This section looks for one among 11 crystals with the spinel structure with a static permittivity of 6.3, within 0.2. Candidates are calculated one at a time with PBEsol in VASP. For each candidate, the band gap is already known from earlier calculations. The following table gives these values.

```
candidate  band gap (eV)
MgIn2O4              1.9
MgSc2S4              1.5
ZnAl2Se4             1.5
ZnAl2S4              2.4
Rb2MoO4              4.5
MgAl2S4              2.4
ZnGa2O4              2.5
Li2MoO4              3.9
Si2GeN4              3.2
ZnAl2O4              4.0
K2MoO4               4.6
```

Earlier work on crystals with the spinel structure gives a rule. A larger band gap mostly means a lower static permittivity. The search follows this rule.

The first calculation is for ZnAl2O4. Its static permittivity is 8.8. This is too high. So the next candidate should have a larger band gap. It is K2MoO4, with a band gap of 4.6 eV. It gives 6.4. This crystal is the one sought. The search took two runs.